**Searching crystals of space group P6_3/m for a crystal with a given formation energy**

Among 9 crystals of space group P6_3/m, the search looks for one with a formation energy of -1.54 eV/atom, within 0.07 eV/atom. Each candidate is calculated separately with LDA in CP2K 2026.2. For each candidate, the mean nearest-neighbour distance is already known from earlier calculations:

```json
[
  {"candidate": "TlNi3Te3", "mean nearest-neighbour distance (Å)": 2.63},
  {"candidate": "YH3O3", "mean nearest-neighbour distance (Å)": 1.18},
  {"candidate": "Ge3N4", "mean nearest-neighbour distance (Å)": 1.81},
  {"candidate": "Si3Sb4", "mean nearest-neighbour distance (Å)": 2.60},
  {"candidate": "Si3N4", "mean nearest-neighbour distance (Å)": 1.72},
  {"candidate": "Sn3N4", "mean nearest-neighbour distance (Å)": 2.00},
  {"candidate": "Ge3Sb2O9", "mean nearest-neighbour distance (Å)": 1.76},
  {"candidate": "Cr3TlTe3", "mean nearest-neighbour distance (Å)": 2.65},
  {"candidate": "Mn3TlTe3", "mean nearest-neighbour distance (Å)": 2.62}
]
```

The choice of candidate follows a trend from earlier results for crystals of space group P6_3/m: where the mean nearest-neighbour distance is larger, the formation energy is mostly higher as well.

The first candidate is Sn3N4, with a formation energy of -0.01 eV/atom.

With the value too high, Si3N4 follows, with a smaller mean nearest-neighbour distance of 1.72 Å. It yields -1.49 eV/atom.

With this value inside the tolerance, the crystal is the one sought, and the workflow finishes after two runs.